### Solution: choosing the pressure that gives Zn2SeS (P3m1) its wanted density

Problem: at which pressure does the density of Zn2SeS (P3m1) reach 4.912 g/cm³, within 0.006 g/cm³? Calculations with PBE+D3 in Quantum ESPRESSO answer this. Only the following settings are available: 0, 0.5, 1, 1.5 and 2 GPa.

Run one is made at 1 GPa and gives 4.848 g/cm³.

Next step: 2 GPa, chosen because the value is too low and pressure raises the density. This run gives 4.910 g/cm³. The search therefore ends here, after two runs, with a result close enough to 4.912 g/cm³.